Which of 9 crystals of space group R-3m that contain sulfur has a lattice parameter a of 3.57 Å, within 0.03 Å, is settled here by calculating the candidates one after another with vdW-DF-cx in SIESTA 5.4.2. For all candidates, the known mean atomic mass is given in the following table.

| candidate | mean atomic mass (u) |
|---|---|
| SnS2 | 60.94 |
| MnS | 43.50 |
| Pb5Te2S3 | 138.74 |
| Ga2TeS | 74.78 |
| Sb2S3 | 67.94 |
| Ge5Te2S3 | 71.45 |
| NaCrS2 | 34.78 |
| Sn5Te2S3 | 94.49 |
| NaBiS2 | 74.02 |

As earlier results for crystals of space group R-3m that contain sulfur show, those with a higher mean atomic mass tend to have a larger lattice parameter a, which serves as a guide in choosing candidates. A first calculation for Ga2TeS yields 3.96 Å. The result is too high, so the next candidate should have a lower mean atomic mass: NaCrS2, at 34.78 u, which gives 3.55 Å. Here the tolerance is met, and this crystal is the one that was looked for.